Using CP2K with LDA, we determine the share of Sn replaced by Ge at which the volume per atom of SnO2 (rutile) comes to 11.3 Å³, allowing a tolerance of 0.1 Å³. Runs are limited to 0, 25, 50, 75 and 100 %, and no intermediate settings are available.

The initial calculation at 100 % yields 9.1 Å³. A value that is too low at the outermost setting leaves only one direction for the search. The next run therefore used 75 %, and the value obtained was 9.7 Å³. The last two results define a straight line that meets the target at about 8 %. At 0 %, the nearest setting available, the value is 11.7 Å³. Drawing a straight line through the two most recent points gives about 15 % for the target. The closest setting we can use is 25 %, and it yields 11.1 Å³. Between the neighbouring settings 0 % and 25 % the result passes the target of 11.3 Å³, but neither of them falls within the tolerance. Of the two, 25 % comes closest, with 11.1 Å³. Interpolating linearly, the target would be reached at about 17 %.